To find which of 11 films with (010) faces that contain sulfur reaches an ionisation energy of 5.54 eV within 0.05 eV, the candidates are calculated one after another with the unnamed code at the PBE level. The table below lists the band gap of each candidate, taken from earlier calculations.

| candidate | crystal structure | film | band gap (eV) |
|---|---|---|---|
| Zn4Te2SeS(010) | Cm | 6.3 Å | 1.9 |
| CuAsS(010) | Pnma | 5.7 Å | 0.9 |
| Ag4GeCS6(010) | Cm | 11.8 Å | 0.7 |
| MgCd4Te4S(010) | Cm | 9.1 Å | 1.6 |
| Zr2SO3(010) | – | 10 Å, S at the surface | 2.2 |
| Cu2GeS3(010) | Cc | 11.3 Å | 0.4 |
| Sb2As2Te3S3(010) | C2/m | 4.0 Å | 1.5 |
| Zn2Cd3S5(010) | Cm | 8.1 Å | 1.9 |
| SrLiSbS3(010) | P2_1/c | 12.4 Å | 1.1 |
| Ge2SnTe2S(010) | Cm | 8.4 Å | 0.8 |
| K6Au6Ge3Se8S4(010) | – | 10 Å, S at the surface | 1.5 |

Earlier results for films with (010) faces that contain sulfur point to a common trend: where the band gap is larger, the ionisation energy is mostly higher as well. This relation guided the choice of candidates.

The first candidate is K6Au6Ge3Se8S4(010), whose ionisation energy comes out as 5.12 eV.

Too low a result leads next to Zn4Te2SeS(010), whose band gap of 1.9 eV is larger, and the calculation gives 5.51 eV.

This value matches the target of 5.54 eV within the tolerance, so this crystal is the one sought.